Finding the pressure that gives Ni3Pd (Fm-3m) the right lattice parameter a

Calculations with PBE in GPAW are used to track down the pressure at which the lattice parameter a of Ni3Pd (Fm-3m) comes to 5.7847 Å, allowing a margin of 0.0040 Å. Because runs can only be performed at 0, 2, 4 and 8 GPa, the question comes down to choosing among these settings.

At 0 GPa, the opening run comes out at 5.8047 Å. It is known that pressure usually shortens the lattice parameters. Since the value found so far is too high, the search shifts accordingly to 4 GPa, where the result is 5.7641 Å.

A straight line through the last two runs reaches the target at about 2.0 GPa. The nearest available setting is 2 GPa, which gives 5.7838 Å. That falls inside the tolerance, which brings the search to a close.